Among films with (110) faces, a crystal with the wanted ionisation energy

The task is to find, among 9 films with (110) faces, a crystal with an ionisation energy of 4.55 eV within 0.09 eV. We calculate one candidate after another with LAK, using VASP 6.6.1. We first relax all structures with PBE and then carry out the calculations on them.

Earlier calculations supply the band gap for all candidates, and I list them here.

```
candidate         crystal structure                     film  band gap (eV)
PbS(110)                  rock salt                   10.6 Å           0.43
Y2Si2O7(110)                      –   11 Å, O at the surface           4.61
AlAs(110)               zinc blende                   12.2 Å           1.61
CdTe(110)               zinc blende                    4.7 Å           2.23
CdSe(110)               zinc blende                    8.8 Å           1.89
LaYSc2In2N6(110)                  –  10 Å, La at the surface           0.82
MgSe(110)                 rock salt                    5.8 Å           0.72
TaAlO4(110)                    C2/m                    3.6 Å           4.73
SiC(110)                zinc blende         20.1 Å, H-capped           2.37
```

The choice follows a trend from earlier results. In films with (110) faces, the ionisation energy is mostly higher when the band gap is larger.

Our first calculation treats MgSe(110) and gives an ionisation energy of 4.81 eV. Since the last value is too high, the next candidate is PbS(110), with a smaller band gap of 0.43 eV. We obtain 4.53 eV. This matches 4.55 eV within the tolerance, so the search ends here after two runs.